Candidates are drawn from 12 crystals that contain sulfur, and for each in turn the volume per atom is calculated with PBE in VASP. The aim is a value of 28.3 Å³, within 0.5 Å³.

The candidates and their known mean atomic masses are listed here.

| candidate | mean atomic mass (u) |
|---|---|
| MgS (P2_1) | 28.2 |
| Be2CdS (P-6m2) | 40.6 |
| In2S (R3m) | 87.2 |
| AgS (zinc blende) | 70.0 |
| PtPbS3 (cubic perovskite) | 99.7 |
| Zr2BeS4 (P4/mmm) | 45.7 |
| WS3 (Im-3m) | 70.0 |
| In2S (antifluorite) | 87.2 |
| Mg2CdS3 (P4/mmm) | 42.9 |
| ZrHfS3 (P4/mmm) | 73.2 |
| SiS3 (R-3c) | 31.1 |
| Sn2PbS3 (P1) | 90.1 |

In earlier results for crystals that contain sulfur, those with a higher mean atomic mass have mostly shown a larger volume per atom. The search makes use of this.

The search begins with ZrHfS3, which gives 25.6 Å³.

The value lies below the target, so In2S (R3m), whose mean atomic mass of 87.2 u is higher, is calculated next, giving 28.4 Å³.

This crystal meets the target within the tolerance and is the one sought, found after two runs.